# The biaxial strain in the (0001) plane needed for a chosen band gap in KInS2 (R-3m)

Target: a band gap of 2.106 eV for KInS2 (R-3m), with a tolerance of 0.007 eV. We vary the biaxial strain in the (0001) plane and calculate each case with PBE in Quantum ESPRESSO 7.5. Structure relaxation was done first, with PBEsol, and the values here build on those structures. The available runs are at -0.75, 0, +0.75 and +1.5 % only.

At +1.5 % the result is 1.959 eV. The first run used a setting at the end of the range. Its result was too low. Only settings on one side remain. The next run uses 0 %. It gives 2.063 eV. The linear estimate from the last two runs is about −0.62 %. The nearest setting we can use is −0.75 %: 2.107 eV. The result matches 2.106 eV within the tolerance, which ends the search after three runs.